Here 12 crystals that contain magnesium are checked one at a time for a volume per atom of 26.2 Å³, to within 0.7 Å³, using PBEsol in VASP 6.6.1.

Already known for all candidates is the mean atomic mass, listed below.

| candidate | structure | mean atomic mass (u) |
|---|---|---|
| MgHfSe3 | R-3 | 87.9 |
| MgCdTeS | P3m1 | 74.1 |
| Mg8SiSn3 | Pm-3m | 48.2 |
| Mg2SiSnN4 | Aem2 | 31.4 |
| MgAs2O6 | Cmmm | 30.0 |
| MgS | zinc blende | 28.2 |
| Ca3MgO4 | Pm-3m | 26.1 |
| Mg4GeSnO8 | P3m1 | 29.8 |
| MgZnCu | Imma | 51.1 |
| Mg6TeSe4S | P3m1 | 51.8 |
| MgBe2B2O6 | Pnnm | 14.5 |
| Mg4SiGeSn2N8 | P1 | 34.2 |

For crystals that contain magnesium, the mean atomic mass and the volume per atom have mostly risen together in earlier results. So we pick candidates with that in mind.

1. The search opens with MgBe2B2O6, whose volume per atom is 7.6 Å³.
2. Since the result is too low, we turn to MgCdTeS, which has a higher mean atomic mass (74.1 u). It gives 28.5 Å³.
3. That is above the target. A crystal with a lower mean atomic mass should help, so Mg6TeSe4S (51.8 u) is next, giving 26.6 Å³.

That fits the target of 26.2 Å³. The crystal is found after three runs.